### Setting the volume per atom of HgSe (zinc blende) through the choice of isotropic strain

We seek the isotropic strain at which the volume per atom of HgSe (zinc blende) reaches 26.23 Å³ within 0.30 Å³, using calculations with PBEsol in the unnamed code. The accessible settings are limited to -3, -2, -1.5, -1, -0.5, 0, +0.5, +1, +2, +2.5 and +3 %.

At +2 %, the first run yields 30.60 Å³. 0 % is chosen next because the value is too high and a stretched lattice has more volume per atom. It gives 28.83 Å³. A linear estimate from the last two runs puts the target at about -2.94 %. The nearest setting available is -3 %, which gives 26.31 Å³. This is within tolerance of the target, and the search ends.